This search targets a Fermi velocity of 2.7 ×10⁵ m/s, within 0.2 ×10⁵ m/s, among 13 crystals of three elements. Each candidate is calculated separately with PBEsol in VASP 6.6.1.

Previous calculations provide the following values of volume per atom for the candidates:

| candidate | structure | volume per atom (Å³) |
|---|---|---|
| Fe2NiSi | F-43m | 10.777 |
| TaIr2Mo | P4/mmm | 15.074 |
| ZrTaSi2 | P4/mmm | 17.689 |
| LaAlSi | P-6m2 | 22.257 |
| ZnCo2C | Heusler | 9.405 |
| Pd2SiGe | P4mm | 14.665 |
| Mg2CoAg | P4/mmm | 15.410 |
| ZnGaCu | Pmmm | 15.595 |
| GaNi2Cu | Heusler | 11.264 |
| AlSbP2 | P-4m2 | 24.465 |
| AlTlAs2 | P4/mmm | 21.439 |
| CoNiSe2 | P-3m1 | 14.377 |
| Na2AlIn | F-43m | 22.384 |

Guided by earlier results for crystals of three elements, in which the Fermi velocity is mostly higher where the volume per atom is larger, the search proceeds accordingly.

Starting with ZnCo2C, we obtain a Fermi velocity of 2.0 ×10⁵ m/s. Too low: the next candidate needs a larger volume per atom. Fe2NiSi, at 10.777 Å³, yields 2.8 ×10⁵ m/s. Fe2NiSi meets the target with 2.8 ×10⁵ m/s, after two runs.